# How the share of Cl replaced by H can bring KCl (rock salt) to a wanted transverse speed of sound

Using Quantum ESPRESSO 7.5 with PBEsol, runs at several settings were made to find the share of Cl replaced by H at which the transverse speed of sound of KCl (rock salt) is 2.21 km/s, within 0.03 km/s. Only the settings 0, 25, 50, 75 and 100 % were available for the runs.

At 25 %, the first calculation gives 2.33 km/s. This value is higher than the target, and to find out which way to go a second run was made at 0 %, which gives 2.22 km/s. This is close enough to the target of 2.21 km/s, so the search ended after two runs.